For YSc5N6 (P2/m) I look for the share of Sc replaced by Al that brings the effective electron mass to 0.54 mₑ, give or take 0.01 mₑ, using mBJ in VASP. Structure relaxation was done earlier, with PBEsol. My calculations are restricted to 20, 60, 80 and 100 %, so the answer has to come from those runs.

The first setting I try is 80 %. Result: 0.45 mₑ. That is too low, and one run does not tell me which way to move, so I try 20 % next. It gives 0.35 mₑ. Moving this way makes it worse, so the next run is at 100 % instead. Result: 0.53 mₑ. This is close enough to 0.54 mₑ, and the search ends.